At which share of Ni replaced by Pt does the mean nearest-neighbour distance of NiSi2 (fluorite) come to 2.406 Å, within 0.008 Å? This is determined with r2SCAN in VASP 6.6.1. Calculations are available for 0, 25, 50, 75 and 100 % only.

A first run at 50 % gives 2.381 Å. The value falls short of the target, but the direction of change cannot be told from a single run. A further run at 100 % gives 2.496 Å. The results at 50 % and 100 % enclose the target. A run at 75 %, between these settings, gives 2.402 Å. This is within the tolerance, and the search is ended.